### A screen of crystals of three elements by effective electron mass

The aim is to find, among 12 crystals of three elements, a crystal whose effective electron mass is 0.20 mₑ to within 0.05 mₑ. Candidates were calculated one after another using RPBE in GPAW. The crystal structures used here had previously been relaxed with PBEsol.

The minimum direct gap of each candidate is known from earlier calculations and is listed in the table below.

| candidate | structure | minimum direct gap (eV) |
|---|---|---|
| AlInAs2 | R3m | 0.72 |
| NaInCl4 | R-3m | 2.47 |
| BPC2 | P222_1 | 0.73 |
| MgCd4O5 | I-4 | 0.41 |
| LiSbS2 | R-3m | 1.01 |
| ZnCd2Te3 | Cmc2_1 | 1.04 |
| TiGeO4 | P-42_1m | 1.61 |
| GeSnO4 | P-42_1m | 1.11 |
| ZnSnP2 | I-42d | 1.02 |
| MgTa2O6 | P-42_1m | 3.44 |
| TiGe3O6 | P4/mmm | 1.99 |
| AlGa2N3 | P6_3mc | 2.66 |

Among crystals of three elements, a larger minimum direct gap has in earlier results mostly gone together with a larger effective electron mass, and the search makes use of this.

A first calculation on MgTa2O6 yields 1.32 mₑ.

As the result exceeds the target, the search moves to a smaller minimum direct gap. The next candidate, GeSnO4 (1.11 eV), yields 0.20 mₑ.

Since the value is within the tolerance, this crystal is identified as the one sought, and no further candidates need to be examined.